# Search over biaxial strain in the (0001) plane for a wanted minimum direct gap of MnSbS3 (R-3)

At which biaxial strain in the (0001) plane does the minimum direct gap of MnSbS3 (R-3) come to 0.589 eV, within 0.007 eV? Calculations with rVV10, run in the unnamed plane-wave code, are used to settle this. Calculations are limited to a fixed set of settings, namely -2.4, -1.6, -0.8 and 0 %.

Starting at -0.8 %, the workflow obtains 0.602 eV. The value lies above the target. Since one run alone does not reveal the direction, a second run is made at -1.6 %, which gives 0.632 eV. The value moved away from the target, so the next run is made on the other side, at 0 %, giving 0.569 eV. Between -0.8 % and 0 %, two neighbouring settings, the result crosses the target of 0.589 eV, although neither run lands within the tolerance. The workflow reports -0.8 % as the closest, with 0.602 eV, and notes that interpolating linearly between the two results gives about -0.48 %.